Density of ZrHf2NbO8 (P-4m2) as a function of biaxial strain in the (001) plane

Aim: to find the biaxial strain in the (001) plane at which the density of ZrHf2NbO8 (P-4m2) reaches 8.8 g/cm³, within 0.1 g/cm³. Method: PBEsol calculations in VASP 6.6.1. The available settings are limited to -1.2, 0, +1.2 and +2.4 %, and each run uses one of these.

First setting: 0 %. Result: 8.6 g/cm³.

At this stage the result is too low, and stretching a crystal usually lowers its density. Setting -1.2 % is therefore run next. It gives 8.8 g/cm³. This is within the tolerance, and the search ends.